At which pressure does the change in volume per atom of Ca3HfTiO7 (I4mm) reach -6.59 %, within 0.30 %? This was determined by PBEsol calculations in VASP. The setting may take the values 4, 8, 12 and 16 GPa and no others.

Starting at 16 GPa, the calculation returns -8.46 %. The value from the first run, taken at an end of the range, was too low. Since the search cannot go further in that direction, it proceeds to 8 GPa, where the value is -4.64 %.

According to a straight line through the last two values, the target should be met at roughly 12.1 GPa. The run at 12 GPa, the nearest setting available, gives -6.62 %. The search ends at 12 GPa, where the value of -6.62 % meets the target. In total, three runs were needed.